The minimum direct gap of Cd2SnO4 (Pbam) is to reach 1.79 eV, within 0.01 eV, by a suitable choice of biaxial strain in the (100) plane. Calculations with AK13 in VASP find it. The geometries come from an earlier relaxation with another method, HSE06. The available settings are limited to -2.4, -1.2, 0, +1.2 and +2.4 %.

A first run at -1.2 % yields 1.76 eV. Too low. A single run does not tell the direction, so we try +1.2 % as well and get 1.69 eV. Drawing a straight line through the last two points puts the target near -2.2 %. We run the nearest setting, -2.4 %, and get 1.79 eV. This lies within the tolerance, so the search ends after three runs.